We searched 13 crystals of space group Cmmm for one with a density of 5.98 g/cm³ (within 0.10 g/cm³). Candidates were calculated one after another with PET-OMat-S in UPET.

The candidates and their already known mean atomic masses were as follows.

```
candidate    mean atomic mass (u)
Ag3Pd                       107.5
ZrTiNb2B8                    34.3
MgCd3Te4                    109.0
Al8CoCuPtRh                  53.0
PtRuS4                       70.7
Cr5Co                        53.2
MnNiF4                       31.6
ScHf                        111.7
TiNbO4                       34.1
VW2MoSi8                     61.6
Al6Co2RhRu3                  57.2
V8N5                         36.7
MnPtO4                       52.3
```

Earlier results had shown that, for crystals of space group Cmmm, the mean atomic mass and density mostly rise together, a higher mean atomic mass going with a higher density. This informed the choice. A first calculation for MnNiF4 gave 4.16 g/cm³. The value was below the target. We moved to a higher mean atomic mass and took VW2MoSi8 (61.6 u), which gave 7.59 g/cm³. Following a straight line through the last two points, we aimed for a mean atomic mass of about 47.5 u. The nearest remaining crystal, MnPtO4 at 52.3 u, gave 8.11 g/cm³. MnPtO4 did not follow the rule of thumb: its result lay further from the target. The mean atomic mass was not all that mattered, so we kept going. Since the result was too high, we chose TiNbO4, with a lower mean atomic mass (34.1 u). Its result was 4.93 g/cm³. Joining the last two results by a straight line gave a mean atomic mass of about 40.1 u. We took V8N5, the nearest remaining candidate at 36.7 u, and got 6.02 g/cm³. It was within the tolerance, so this crystal was the one sought and the search stopped.